Using r2SCAN in VASP, we calculate the maximum zone-centre phonon frequency without LO shift of 12 crystals with the wurtzite structure, one at a time, until we find one at 422.88 cm⁻¹ within 30.00 cm⁻¹. From earlier calculations, we already know the volume per atom of each candidate. The table below lists these values.

| candidate | volume per atom (Å³) |
|---|---|
| AgH | 11.3 |
| CdO | 16.5 |
| InSb | 35.2 |
| AuCl | 22.8 |
| AlSb | 29.5 |
| MnO | 13.6 |
| BN | 5.9 |
| CuCl | 19.2 |
| InAs | 28.5 |
| GaAs | 22.8 |
| BAs | 13.7 |
| AlAs | 22.9 |

We can use what earlier results tell us about crystals with the wurtzite structure. In these, the ones with a larger volume per atom mostly have a lower maximum zone-centre phonon frequency without LO shift, and this steers the search.

The search opens with AlAs, whose calculated maximum zone-centre phonon frequency without LO shift is 366.74 cm⁻¹. Too low. The next candidate should have a smaller volume per atom, so we pick AuCl, with 22.8 Å³, and get 310.22 cm⁻¹. Here the rule of thumb did not hold, since AuCl moved the result away from the target. The volume per atom is only part of the picture, and the search continues. We are too low, which points to a crystal with a smaller volume per atom. With 19.2 Å³, CuCl fits, and it gives 264.59 cm⁻¹. With CuCl we ended up further from the target, contrary to the rule of thumb. Clearly volume per atom does not decide everything, and we continue. We are too low, which points to a crystal with a smaller volume per atom. With 13.6 Å³, MnO fits, and it gives 446.61 cm⁻¹. So this crystal is the one we were searching for, and we can stop here.